The goal is a crystal with a minimum direct gap of 5.0 eV, within 0.1 eV. The candidates are 9 crystals of three elements. We compute them one after another with optB86b-vdW in VASP 6.6.1. We used structures relaxed previously with r2SCAN.

The table below lists the known mean atomic mass of each candidate.

\begin{tabular}{lrr}
\hline
candidate & structure & mean atomic mass (u) \\
\hline
ScNbO4 & P2/c & 33.6 \\
Na2TaO3 & C2/m & 45.8 \\
YHO2 & Pmn2\_1 & 30.5 \\
InHO2 & Pmn2\_1 & 37.0 \\
Ga3AsP2 & P3m1 & 57.7 \\
HfTi3O8 & Pmmm & 37.5 \\
AlGa2As3 & P3m1 & 65.2 \\
Zr3SiO8 & P2/m & 35.8 \\
LiBiO3 & R-3 & 52.8 \\
\hline
\end{tabular}

In earlier results for crystals of three elements, a higher mean atomic mass usually accompanies a smaller minimum direct gap. Candidates are chosen with this in mind. The search begins with Ga3AsP2. Its minimum direct gap is 1.2 eV. The result is too low. We therefore pick a crystal with a lower mean atomic mass: YHO2, at 30.5 u. It gives 5.0 eV. The search is complete after two runs, as this crystal meets the target within the tolerance.